## Screening crystals of space group P-43m for a target density

One candidate at a time, the density of 11 crystals of space group P-43m is calculated with PET-OMAD-S in UPET until one comes to 4.25 g/cm³ within 0.10 g/cm³. The candidates are listed below with their mean atomic mass, which is already known.

| candidate | mean atomic mass (u) |
|---|---|
| Zn4SeS3 | 54.6 |
| Li4MgZn3As4 | 45.7 |
| Be4TeS3 | 32.5 |
| HgPb3Se4 | 142.3 |
| Si3As4 | 54.8 |
| Ga4BiSb3 | 106.6 |
| Li2Zn3Te4 | 80.0 |
| Na3LiBr4 | 49.4 |
| AlB3Sb4 | 68.3 |
| InB3P4 | 33.9 |
| Si3Ge4Sn | 61.7 |

Among crystals of space group P-43m, a higher mean atomic mass has mostly gone with a higher density in earlier results. The choice follows this.

First comes Ga4BiSb3. Its density is 6.05 g/cm³.

As the value is above the target, Si3As4 is chosen next for its lower mean atomic mass of 54.8 u. It yields 4.31 g/cm³.

The search ends with this crystal, which meets the target after two runs.